Among 12 crystals with the half-Heusler structure that contain silicon, which one has a bulk modulus of 173.9 GPa to within 2.0 GPa? We calculate the bulk modulus with r2SCAN in the unnamed code, taking one candidate at a time. Earlier calculations provide the formation energy of every candidate. These values are collected in the following table.

```
candidate  formation energy (eV/atom)
PdPtSi                          −0.72
NbNiSi                          −0.42
NiRuSi                           0.04
HfPtSi                          −1.11
TaNiSi                          −0.36
ZrPtSi                          −1.15
RuWSi                           −0.20
VCoSi                           −0.54
VRuSi                           −0.31
NbRuSi                          −0.38
TiNiSi                          −0.82
CoPtSi                          −0.50
```

The search is guided by a trend seen in earlier results for crystals with the half-Heusler structure that contain silicon, namely that those with a higher formation energy mostly also have a higher bulk modulus.

For NiRuSi, the first candidate, the calculation yields 209.7 GPa. Since the value is too high, we choose VCoSi, which has a lower formation energy of −0.54 eV/atom. The calculation yields 208.6 GPa. This is too high, so the next candidate should have a lower formation energy. We take HfPtSi, with a formation energy of −1.11 eV/atom, and obtain 174.0 GPa. HfPtSi meets the target with 174.0 GPa, after three runs.